At which strain along [001] under uniaxial stress does the volume per atom of SrO (rock salt) reach 16.72 Å³, to within 0.02 Å³? Calculations with PBEsol in Quantum ESPRESSO can answer that. Not every setting is open to calculation. Runs can be carried out at -2, -1, 0, +1 and +2 % only.

The search opens at 0 %, with a result of 16.81 Å³.

It is well established that stretching a crystal usually gives it more volume. Given that the current value is too high, −2 % is the natural next choice, and it yields 16.62 Å³.

By a linear estimate from the last two runs, the target lies near −0.9 %. The run at −1 %, the nearest setting available, gives 16.71 Å³.

That meets the target within the tolerance, so no further runs are needed.